In search of the right biaxial strain in the (0001) plane: the band gap of WMoTe4 (P-6m2)

The aim here is to find the biaxial strain in the (0001) plane at which WMoTe4 (P-6m2) attains a band gap of 1.01 eV, to within 0.01 eV. The answer comes from calculations with GLLB-SC, run in GPAW 26.7.0. The crystal structures used here had previously been relaxed with rev-vdW-DF2. Calculations are available only at the following settings: -2.25, -1.5, -0.75 and 0 %.

At 0 %, the starting point, the calculation returns 1.09 eV. With the extreme setting of the first run giving too high a result, every remaining candidate lay on a single side of it. Of these, −1.5 % was tried next, and the calculation returned 1.01 eV. The value is acceptably close to 1.01 eV, and no further runs are required.